## Mean nearest-neighbour distance of SiGe5 (I-4m2) as a function of pressure

Search over pressure for SiGe5 (I-4m2). Target mean nearest-neighbour distance: 2.369 Å ± 0.002 Å. Method LDA, program CP2K. We can compute at 0, 1.5, 3 and 4.5 GPa, and at no setting in between.

The starting run, at 0 GPa, yields 2.399 Å.

Current result: too high. Because pressure usually brings the atoms closer together, 3 GPa is the setting to try next. The run gives 2.370 Å.

Close enough to the target of 2.369 Å. Search finished.